Among 11 crystals that contain chlorine, a crystal is sought whose effective electron mass equals 0.19 mₑ, within 0.02 mₑ. Each candidate is calculated in turn with PBEsol in GPAW 26.7.0. Values of the band gap, taken from earlier calculations, are shown for every candidate in the table.

| candidate | band gap (eV) |
|---|---|
| CsCdCl3 (cubic perovskite) | 1.66 |
| Cs2ZnCl4 (P2_1/m) | 4.54 |
| Ca2Br3Cl (Pm) | 4.48 |
| Rb2KAsCl5F (I4mm) | 3.44 |
| Li3Cu2Cl5 (C2/m) | 1.60 |
| AlAgCl4 (P-42c) | 3.39 |
| Na6Te2ClO8F (Fm-3m) | 2.95 |
| CsAg2BrCl2 (Cmcm) | 2.15 |
| Cs4PCl (P-6m2) | 0.30 |
| In4I2BrCl (Cm) | 0.83 |
| Cu4ICl3 (P-43m) | 0.57 |

Among crystals that contain chlorine, a larger band gap has mostly gone with a larger effective electron mass in earlier results. The choice of candidate follows this.

For the first candidate, CsAg2BrCl2, the effective electron mass comes out as 0.38 mₑ. A smaller band gap is needed after this high result, and In4I2BrCl, at 0.83 eV, is calculated next, giving 0.18 mₑ. The result matches the target of 0.19 mₑ within the tolerance, so this is the crystal that was looked for.